Selecting one of the crystals that contain rubidium by its maximum zone-centre phonon frequency without LO shift

Out of 12 crystals that contain rubidium, I want one whose maximum zone-centre phonon frequency without LO shift comes to 120.0 cm⁻¹ within 30.0 cm⁻¹. The calculations use r2SCAN in the unnamed plane-wave code, and I do them for one candidate at a time.

Earlier calculations give the volume per atom for each candidate, as follows.

| candidate | volume per atom (Å³) |
|---|---|
| RbTaO3 (cubic perovskite) | 13.116 |
| RbNaSe (half-Heusler) | 35.893 |
| Rb2SiI5Br (I4mm) | 39.889 |
| RbZn4As3 (P4/mmm) | 22.422 |
| Rb2TaNbO6 (P4/mmm) | 13.153 |
| RbK2Mn2F7 (I4/mmm) | 15.905 |
| RbBr (rock salt) | 41.526 |
| RbLiSe (half-Heusler) | 33.327 |
| RbPbI3 (cubic perovskite) | 50.840 |
| RbCdF3 (cubic perovskite) | 17.216 |
| RbSbF6 (R-3) | 16.120 |
| RbBF4 (Cmcm) | 18.008 |

Earlier results for crystals that contain rubidium show that those with a larger volume per atom mostly have a lower maximum zone-centre phonon frequency without LO shift. This relation guides the choice among the candidates.

I began with RbBF4. Its maximum zone-centre phonon frequency without LO shift comes out as 1085.2 cm⁻¹. Since the result is above the target, I picked a crystal with a larger volume per atom: RbPbI3, at 50.840 Å³. It gives 68.5 cm⁻¹. Below the target, so next comes RbBr, whose volume per atom is smaller at 41.526 Å³. It gives 88.1 cm⁻¹. From the last two runs, a straight line reaches the target at a volume per atom of about 26.367 Å³. I took RbZn4As3 (22.422 Å³), the nearest one left, and got 232.2 cm⁻¹. A straight line through the last two points gives a target volume per atom of roughly 37.297 Å³. Among those left, RbNaSe is closest at 35.893 Å³, and its result is 124.4 cm⁻¹. That is within tolerance of the target, so this is the crystal the search was for.